Which biaxial strain in the (100) plane puts the effective electron mass of K2GeSnCl6 (Pm) at 1.616 mₑ, allowing 0.010 mₑ either way? Runs with r2SCAN in GPAW provide the answer. The calculations could be run only at -1.5, -0.75, 0, +0.75 and +1.5 %.

The first run, at 0 %, gives 1.714 mₑ. So far the value is too high. To learn which way to move, we also run at -0.75 %. That gives 1.667 mₑ. The last two runs define a straight line. It hits the target at roughly -1.56 %. At -1.5 %, the nearest setting, the value is 1.619 mₑ. That counts as a match for 1.616 mₑ. The search stops after three runs.